**The mean nearest-neighbour distance across crystals of three elements: looking for a given value**

Which of 12 crystals of three elements has a mean nearest-neighbour distance of 2.56 Å, within 0.03 Å? To find out, I calculated the mean nearest-neighbour distance for one candidate at a time. I used PBEsol+D3(BJ) in VASP.

The table below shows the known mean atomic mass of each candidate.

| candidate | structure | mean atomic mass (u) |
|---|---|---|
| LiHO | P4/nmm | 8 |
| Al4As3P | Amm2 | 45 |
| LiBeP | P4/nmm | 16 |
| InCuSe2 | P-4m2 | 84 |
| SrSnO3 | cubic perovskite | 51 |
| Al2AsP | P-4m2 | 40 |
| Ga3P2N | P3m1 | 48 |
| Mg5TeSe4 | I-4m2 | 57 |
| AlAgSe2 | R3m | 73 |
| SiGe2C3 | P3m1 | 35 |
| Al4SbAs3 | P-43m | 57 |
| In2SeS | R3m | 85 |

Earlier results for crystals of three elements show a trend. Those with a higher mean atomic mass mostly have a larger mean nearest-neighbour distance. We use this to guide the choice.

The first candidate is LiHO. Its mean nearest-neighbour distance comes out as 1.29 Å. Since the value is too low, the search moves to a higher mean atomic mass. The next candidate is In2SeS, with 85 u. It gives 2.57 Å. The target of 2.56 Å is met within the tolerance. The search over crystals took two runs.